Finding the share of Mo replaced by W for a target density in TiMoSe4 (P-6m2)

Calculations with PBE+D3(BJ) in the unnamed code are used to find a suitable share of Mo replaced by W for TiMoSe4 (P-6m2). The target is a density of 6.258 g/cm³. The tolerance is 0.060 g/cm³. Calculations are restricted to the settings 0, 33.3, 66.7 and 100 %.

The first run is at 33.3 %. It gives 6.649 g/cm³.

The first value exceeds the target. To find the direction, a second run is made at 0 %. Its result is 6.264 g/cm³.

The target of 6.258 g/cm³ is reached within the tolerance. The search stops after two runs.